### Density of CuH (wurtzite) as a function of biaxial strain in the (0001) plane

The question is at which biaxial strain in the (0001) plane the density of CuH (wurtzite) reaches 7.073 g/cm³, within 0.010 g/cm³. I answered it with PBEsol calculations in VASP 6.6.1. The settings available to me are -2.4, -1.2, 0, +1.2 and +2.4 %, and nothing in between.

Starting at 0 %, I got 6.942 g/cm³. Right now the value is too low. Since stretching a crystal usually lowers its density, I moved to -1.2 %. The value there is 7.007 g/cm³. The linear estimate from the last two runs is about -2.4 %. I used -2.4 %, the closest setting, and got 7.078 g/cm³. This one is within the tolerance. The search is finished.